This search determines the biaxial strain in the (0001) plane that brings the effective hole mass of BiBr3 (P6_322) to 1.675 mₑ (tolerance 0.020 mₑ). Each run is a GLLB-SC calculation in GPAW. Before the property calculations, each structure was relaxed with r2SCAN+D3(BJ). Runs are available only at -4.5, -3, -1.5 and 0 %.

Run 1 at 0 %: 1.815 mₑ. The starting run, at the edge of the range, returned a value above the target. This leaves settings on a single side. The run with −3 % follows and yields 1.546 mₑ. A linear estimate from the last two runs puts the target near −1.6 %. The closest setting available is −1.5 %, and it yields 1.672 mₑ. This meets the target of 1.675 mₑ within the allowed deviation. No further runs are needed.